Finding the biaxial strain in the (110) plane that gives TiO2 (P4_2/mnm) the minimum direct gap we want

You wanted to know at which biaxial strain in the (110) plane TiO2 (P4_2/mnm) has a minimum direct gap of 3.484 eV, to within 0.009 eV. I ran HSE06 in VASP 6.6.1 at several settings to find out. Relaxation of the structures was done earlier, with LDA. Runs are possible at -3, -1.5, 0, +1.5 and +3 % and at no setting in between.

At +1.5 %, the first result was 3.392 eV. The value was below the target, so I added a run at +3 % to see the direction. That gave 3.346 eV. Drawing a straight line through the last two results puts the target near -1.5 %, so I went to the closest setting, -1.5 %, and got 3.478 eV. Since that falls inside the tolerance, no further runs were needed. In total it took three runs.